This search varies the share of Sn replaced by Pd for SnO2 (rutile). The target lattice parameter a is 4.6981 Å, within 0.0030 Å. Each run is a calculation with r2SCAN in the unnamed code. The choice of setting is limited to 0, 6.25, 12.5 and 25 %.

The search starts at 6.25 %. The result is 4.7467 Å. This is too high. The direction is not yet known, so a second run is made at 12.5 %. It gives 4.7313 Å. A linear estimate from the last two runs gives about 26.0 %. The run is made at 25 %, the nearest setting. Result: 4.6983 Å. This matches 4.6981 Å within the tolerance. The search stops after three runs.